Searching crystals of space group P-3m1 for a chosen shear modulus

Here we have 11 crystals of space group P-3m1. We want one whose shear modulus is 42.2 GPa, give or take 3.0 GPa. The runs use MACE-MPA-0 in MACE, one candidate at a time. Below is the volume per atom of each candidate, as found in earlier calculations.

| candidate | volume per atom (Å³) |
|---|---|
| In3Rh2 | 19.92 |
| SnSiO4 | 22.27 |
| Ti4In2BO | 15.25 |
| ScIn2N3 | 12.50 |
| AlInCu2O4 | 12.27 |
| Mg3AsP | 20.79 |
| YSc2BiO6 | 14.35 |
| HfTa2CN2 | 11.21 |
| Zr3HfW2N6 | 11.62 |
| LaSc2BiO6 | 15.06 |
| Sr2CaTe3 | 36.19 |

For crystals of space group P-3m1, earlier results link volume per atom and shear modulus. Where the volume per atom is larger, the shear modulus is mostly lower. This helps us pick candidates.

We start with Mg3AsP. The result is 14.3 GPa. Too low. We need a smaller volume per atom, so we take Ti4In2BO (15.25 Å³). It gives 55.9 GPa. The result is too high. A crystal with a larger volume per atom should help. We choose In3Rh2, at 19.92 Å³, and get 44.3 GPa. The result is close enough to 42.2 GPa, and the search stops here.